Which of 11 crystals that contain lithium has a band gap of 3.67 eV, within 0.20 eV? The band gap is calculated with revPBE in GPAW, one candidate at a time.

Each candidate's volume per atom, known from earlier calculations, is given in the following table.

```
candidate              volume per atom (Å³)
LiBeAs (P6_3/mmc)                     16.18
LiTaO3 (R3c)                          11.16
LiNbO3 (R3c)                          11.18
LiMgPtSn (F-43m)                      17.46
LiTaO3 (R-3)                          11.96
LiPt5 (P6/mmm)                        18.15
LiZnAs (half-Heusler)                 18.26
LiNbO3 (R-3)                          11.78
LiAgO (P4/mmm)                        12.93
Li2Y2MgSn (P-6m2)                     25.10
LiInTe2 (P-4m2)                       34.99
```

Guiding the choice here is a trend from earlier results for crystals that contain lithium, in which a larger volume per atom mostly comes with a smaller band gap.

For the first candidate, LiZnAs, the result is 0.48 eV. Too low. Next comes LiTaO3 (R3c), whose volume per atom is smaller at 11.16 Å³, and it gives 3.63 eV. That value lies within the tolerance, and the search among crystals ends here after two runs.